**Screening crystals of three elements by minimum direct gap**

Using HSE06 in PySCF, I calculated the minimum direct gap for one candidate at a time, to find which of 11 crystals of three elements reaches 1.2 eV within 0.2 eV. The crystal structures had been relaxed beforehand with PBEsol. For all candidates the mean atomic mass was already available, as follows:

| candidate | structure | mean atomic mass (u) |
|---|---|---|
| BaLiAs | P-6m2 | 73.06 |
| Pb2TeSe | P3m1 | 155.24 |
| GaInSb2 | P-4m2 | 107.02 |
| SrHfO3 | R3m | 62.82 |
| ScAlAs2 | P-4m2 | 55.45 |
| Al2InAs3 | P3m1 | 65.59 |
| CdHgS2 | P-4m2 | 94.28 |
| LaAlSe3 | I-4m2 | 80.56 |
| SiGeO4 | Cmmm | 27.45 |
| TaFeSb | half-Heusler | 119.52 |
| Cd2SeS | P3m1 | 83.96 |

Earlier results for crystals of three elements show that those with a higher mean atomic mass mostly have a smaller minimum direct gap. I used this to guide the choice of candidates.

1. The first candidate was LaAlSe3, for which the minimum direct gap came out as 0.7 eV.
2. Since this falls short of the target, I turned to a crystal with a lower mean atomic mass, namely BaLiAs (73.06 u), and obtained 1.2 eV.

That result identifies the crystal I was looking for, and no further candidates were examined.